### Adjusting biaxial strain in the (100) plane to reach a given volume per atom in TaNbW2C4 (P2/m)

At which biaxial strain in the (100) plane does TaNbW2C4 (P2/m) have a volume per atom of 10.79 Å³, within 0.01 Å³? This is determined with PET-OMat-S calculations in UPET. Permitted settings for the runs are -1, -0.5, 0, +0.5 and +1 %. Intermediate values are not available.

At -0.5 %, the result is 10.84 Å³.

The current value is too high, and stretching a crystal usually gives it more volume. The search therefore moves to -1 %. The result there is 10.79 Å³.

The result lies within the tolerance, and no further runs are needed.